## Tuning the in-plane stress of YGa3In2N6 (P3m1) through the biaxial strain in the (0001) plane

This search looks for the biaxial strain in the (0001) plane that gives YGa3In2N6 (P3m1) an in-plane stress of 2.016 GPa, within 0.400 GPa. Each run is a calculation with PBEsol in VASP. The calculations could be run only at -1.5, -0.75, +0.75 and +1.5 %.

We start at -1.5 %. The result is -4.174 GPa. The value stands too low at this point. Because more stretching needs more tensile stress, the right move is clear. The search goes to +0.75 %. There it finds 1.912 GPa. This meets the target closely enough, and the search ends.